The goal is a band gap of 1.42 eV for AlSb (zinc blende), within 0.02 eV. We look for the biaxial strain in the (001) plane that gives it. The runs use G0W0@PBE in VASP 6.6.1. Before these calculations, the crystal structures had been relaxed. The method for that was PBE. The catch is that runs exist for -3.6, -2.4, -1.2 and 0 % and for nothing in between.

The first run is at 0 %. It gives 1.72 eV. With the extreme setting yielding an excessive value in the first run, the remaining candidates all lie on a single side. The subsequent calculation at -1.2 % returns 1.62 eV. A linear estimate from the last two points puts the target near -3.6 %. We run at -3.6 %, the closest available setting. That gives 1.41 eV. That is close enough to the target. The search took three runs.